### Looking for the right effective electron mass among crystals that contain indium

The search here runs through 9 crystals that contain indium, looking for an effective electron mass of 0.226 mₑ within 0.020 mₑ. Each candidate is calculated in turn with AM05, using VASP. The table below lists the minimum direct gap of each candidate, taken from earlier calculations.

| candidate | minimum direct gap (eV) |
|---|---|
| YSc2In2N5 (R-3m) | 1.11 |
| Y2AlIn3N6 (Cm) | 0.66 |
| In2SiGeO7 (Cm) | 2.52 |
| AlInCu2O4 (P-3m1) | 1.33 |
| GaInP2 (P-4m2) | 0.97 |
| InPS4 (I-4) | 2.53 |
| SrTiIn2O6 (R32) | 2.04 |
| Y2ScInN4 (P2/m) | 0.71 |
| Sc2AlIn2N5 (R-3m) | 1.90 |

Guided by earlier results for crystals that contain indium, the search relies on the finding that those with a larger minimum direct gap mostly show a larger effective electron mass. A calculation for Sc2AlIn2N5 opens the search and yields 0.433 mₑ. Above the target, then. Next in line is YSc2In2N5, chosen for its smaller minimum direct gap of 1.11 eV, and it gives 0.339 mₑ. Too high, then. Next is Y2ScInN4, whose minimum direct gap of 0.71 eV is smaller, and it yields 0.263 mₑ. Since the value is above the target, Y2AlIn3N6 follows, its minimum direct gap of 0.66 eV being smaller. It returns 0.104 mₑ. In the end, no crystal turned up. Between 0.66 eV and 0.71 eV is where the minimum direct gap of the sought crystal ought to fall, according to both the rule behind the search and the values obtained so far, but every candidate not yet tried lies outside that band. The best near miss was Y2ScInN4, at 0.263 mₑ.